Here I looked for the biaxial strain in the (001) plane that gives HfO2 (P4_2/nmc) a minimum optical phonon frequency of 112 cm⁻¹, allowing a deviation of 1 cm⁻¹. All runs used PBEsol in VASP. One thing to be aware of is that the setting cannot be varied freely. Runs are possible at -1.5, -1, -0.5 and 0 % and at no other values.

A first run at −0.5 % gives 105 cm⁻¹. Too low so far. To see which way the value moves, a second run was made at −1 %, with the result 109 cm⁻¹. A straight line through the last two runs reaches the target at about −1.38 %. The nearest setting available is −1.5 %, which gives 112 cm⁻¹. Since this is within the tolerance, the search is finished, with three runs in total.